Question: which of 10 crystals of three elements has a band gap of 0.404 eV, within 0.100 eV? The band gap is calculated for one candidate at a time, with PBEsol+D3(BJ) in SIESTA. Structures used here were first relaxed at the PBEsol level. Already available for all candidates is the mean atomic mass:

```
candidate        mean atomic mass (u)
Ga2BP3 (Imm2)                    40.5
ZnCdTe2 (I-42d)                 108.2
La4S3O3 (P2/m)                   70.0
AlGa2Sb3 (Imm2)                  88.6
Si2N2O (Cmc2_1)                  20.0
Ga6As5N (P3m1)                   67.2
Mg3ZnO4 (C2/m)                   25.3
MgGeO3 (Pnma)                    29.0
GaCuTe2 (I-42d)                  97.1
KCuS2 (Cmcm)                     41.7
```

Guide for the choice: in earlier results for crystals of three elements, a higher mean atomic mass mostly comes with a smaller band gap.

First candidate: AlGa2Sb3, with a band gap of 0.543 eV. The result is above target. Next comes GaCuTe2, whose mean atomic mass is higher at 97.1 u, and it gives 0.473 eV. That matches. Search done after two runs.